Among 12 crystals that contain indium, one with a basal-plane lattice thermal conductivity at 300 K of 55.12 W/(m K) is wanted, to within 2.00 W/(m K). The basal-plane lattice thermal conductivity at 300 K is obtained for each candidate in turn with r2SCAN, using the unnamed code.

The search is guided by the mean atomic mass, known for all candidates and given below.

```
candidate     structure  mean atomic mass (u)
Ga3In2N5          I-4m2                 50.88
Ga2In4Sb3As3       P3m1                 99.06
Al3GaInP5           R3m                 42.04
GaIn3N4          P6_3mc                 58.78
AlIn5Sb3As3        P3m1                 99.26
In7As6P             R3m                 91.73
CuInS2             P3m1                 60.62
Al5InP6            P3m1                 36.30
In3SbAsP           P3m1                 95.35
Al3In2As2P3         R3m                 55.34
InCuSe2            P3m1                 84.08
Ga4In3Sb7           R3m                105.41
```

In earlier results for crystals that contain indium, a lower basal-plane lattice thermal conductivity at 300 K was mostly found where the mean atomic mass was higher. This relation, limited to crystals that contain indium, is used to select candidates.

Beginning with AlIn5Sb3As3, the result is 10.19 W/(m K). This is too low, so the next candidate has a lower mean atomic mass: Al3In2As2P3, with 55.34 u. It gives 29.68 W/(m K). That falls short, so the next candidate is Al3GaInP5, with a lower mean atomic mass of 42.04 u. The calculation gives 45.76 W/(m K). The result is below the target, which points to a crystal with a lower mean atomic mass. Al5InP6, whose mean atomic mass is 36.30 u, gives 56.23 W/(m K). The search therefore ends here, after four runs, with this crystal as the answer.